We look for the pressure that brings the band gap of TiSO5 (Pnma) to 4.482 eV (tolerance 0.005 eV), calculating with PBEsol0 in VASP 6.6.1. All calculations start from structures relaxed with PBEsol. Only the settings 0, 1.5, 3, 4.5 and 6 GPa are available for runs.

The first run, at 0 GPa, gives 4.407 eV. 3 GPa is tried next and gives 4.457 eV. It was the only direction left, because the first run used an extreme setting and its value was too low. The last two runs, joined by a straight line, point to about 4.5 GPa. The closest setting we can use is 4.5 GPa, giving 4.479 eV. With this result inside the tolerance, the search is complete.